This search looks for the biaxial strain in the (001) plane at which the c-axis Drude plasma energy of TiAg (P4/nmm) hits 3.06 eV to within 0.05 eV, using r2SCAN as implemented in the unnamed plane-wave code. Runs are possible only at -1.5, 0, +1.5 and +3 %.

At +3 % the result is 2.69 eV. With the first run at an end of the range and its value too low, there is just one side left to search. Next in line is 0 %, giving 3.52 eV.

From the last two runs, a straight line predicts the target at roughly +1.7 %. The nearest setting on offer is +1.5 %. It yields 3.07 eV. That is within the tolerance, so the search ends here.